At which pressure does the Debye temperature of BeS (zinc blende) reach 738 K, within 1 K? Calculations with PBEsol in Quantum ESPRESSO 7.5 can answer this. Runs were possible at a fixed set of settings only. These were 0, 3, 6 and 9 GPa.

The first run is at 0 GPa. It gives 714 K.
A value that is too low at an end of the range leaves just one direction to go. So the search moves to 3 GPa. This run gives 724 K.
Draw a straight line through the last two points. It reaches the target near 7.2 GPa. At 6 GPa, the nearest option, the result is 732 K.
Fitting a straight line to the last two runs gives about 8.2 GPa. So the next run is at 9 GPa. It gives 738 K.
That is within the tolerance, and the search ends.